Among 11 films with (110) faces that contain oxygen, we look for one that reaches a band gap of 5.4 eV, within 0.2 eV, calculating each candidate with PBE in GPAW.

The table below lists the mean nearest-neighbour distance of every candidate, taken from earlier calculations.

```
candidate	crystal structure	film	mean nearest-neighbour distance (Å)
Mg2As2O7(110)	C2/m	15.5 Å	1.78
SiO2(110)	C222_1	4.4 Å	1.65
HfSiO4(110)	I4_1/amd	9.4 Å	1.74
BiVO4(110)	I4_1/amd	5.2 Å	1.81
CdPdO2(110)	Pmna	7.0 Å	2.04
NbNO(110)	I4_1md	9.7 Å	1.89
Ge2N2O(110)	Imm2	11.8 Å	1.80
MgCdO2(110)	P4/mmm	6.9 Å	2.19
ZnO(110)	rock salt	9.2 Å	2.06
Ba2YTaO6(110)	Fm-3m	12.0 Å	2.17
CdO(110)	zinc blende	14.6 Å	2.18
```

Earlier results for films with (110) faces that contain oxygen show that those with a larger mean nearest-neighbour distance mostly have a smaller band gap, and this guides the choice of the next candidate.

A first calculation for Mg2As2O7(110) yields 3.1 eV.

Too low, so we pick a crystal with a smaller mean nearest-neighbour distance, namely SiO2(110) at 1.65 Å. It yields 5.4 eV.

This crystal is therefore the one the search looks for.